Calculations with PBE, performed with Quantum ESPRESSO, are used to establish at which biaxial strain in its plane the ionisation energy of BiSb3Te2Se4 (single layer) comes to 5.504 eV within 0.008 eV. The settings open to calculation are restricted to -1.6, -0.8, 0, +0.8 and +1.6 %.

A value of 5.594 eV results from the first run, at 0 %.

The result lies above the target, and one run does not indicate the direction of change. A second run is therefore made at +0.8 %, giving 5.640 eV.

From a straight line through the two most recent results, the target is expected at about −1.57 %. At −1.6 %, the closest setting available, 5.506 eV is obtained.

With this result the target of 5.504 eV is reached within the tolerance, and the search is ended.